An ionisation energy of 5.3 eV, within 0.1 eV, is sought among 12 films with (11-20) faces that contain phosphorus. Candidates are calculated one after another with PBEsol in the unnamed plane-wave code. The mean nearest-neighbour distance of every candidate is known from earlier calculations. It is listed in the following table.

| candidate | crystal structure | film | mean nearest-neighbour distance (Å) |
|---|---|---|---|
| Ga4SbAsP2(11-20) | R3m | 6.0 Å | 2.405 |
| Ba2Ag2BiP(11-20) | P-6m2 | 4.7 Å | 2.785 |
| AlP(11-20) | wurtzite | 17.4 Å | 2.346 |
| Al4PN3(11-20) | P3m1 | 6.5 Å | 1.888 |
| Ta6SbAs2P3(11-20) | – | 10 Å, Sb at the surface | 2.521 |
| In3P2N(11-20) | P3m1 | 5.9 Å | 2.319 |
| Al2SbP(11-20) | P3m1 | 10.2 Å | 2.419 |
| Zn7Al7Sb2P5S7(11-20) | – | 13 Å, Sb at the surface | 2.315 |
| CsCd4P3(11-20) | R-3m | 8.7 Å | 2.672 |
| Al4SbP3(11-20) | R3m | 4.0 Å | 2.338 |
| AlInP2(11-20) | P3m1 | 18.0 Å | 2.399 |
| Al4SbAsP2(11-20) | R3m | 8.0 Å | 2.394 |

For films with (11-20) faces that contain phosphorus, earlier results link a larger mean nearest-neighbour distance with a lower ionisation energy in most cases. The choice of the next candidate followed this rule.

First, CsCd4P3(11-20) is tried. It gives an ionisation energy of 4.1 eV.

This is too low. A crystal with a smaller mean nearest-neighbour distance is next. This is Zn7Al7Sb2P5S7(11-20), with a mean nearest-neighbour distance of 2.315 Å. It gives 5.5 eV.

From the last two results, a linear estimate gives a mean nearest-neighbour distance of about 2.366 Å. The next candidate is AlP(11-20), with 2.346 Å. It gives 5.7 eV.

Contrary to the rule of thumb, AlP(11-20) gives a result further from the target. The mean nearest-neighbour distance does not account for everything. The search continues. As the value exceeded the target, the next candidate was Ta6SbAs2P3(11-20), whose mean nearest-neighbour distance was larger at 2.521 Å. The result was 4.4 eV.

A linear estimate from the last two results gives a mean nearest-neighbour distance of about 2.400 Å. The closest remaining crystal is AlInP2(11-20), at 2.399 Å. Its result is 5.3 eV.

This crystal is therefore the one sought.